Question: at which share of W replaced by Mo does the mean nearest-neighbour distance of WSeS (single layer) reach 2.4432 Å, within 0.0004 Å? Calculations with PBEsol in GPAW 26.7.0 answer it. The only available settings are 0, 33.3, 66.7 and 100 %.

Starting at 66.7 % gives 2.4353 Å.

This is below the target. With a single run the direction is unclear, so 33.3 % is tried next: 2.4380 Å.

Right direction, not far enough. Next is 0 %, which gives 2.4431 Å.

This is within tolerance of the target, so the search ends.